Goal: the biaxial strain in the (0001) plane at which the maximum atomic spin moment of MnFe2Ni9 (P-3m1) reaches 3.631 μB, within 0.004 μB. Calculations with r2SCAN in VASP 6.6.1 answer this. All calculations use structures relaxed with PBEsol. The available settings are limited to -1.5, -0.75, 0, +0.75 and +1.5 %.

Starting at 0 % gives 3.595 μB. This falls short of the target. To learn the direction, we run at +1.5 % and get 3.633 μB. The target, 3.631 μB, is met within tolerance. Search complete.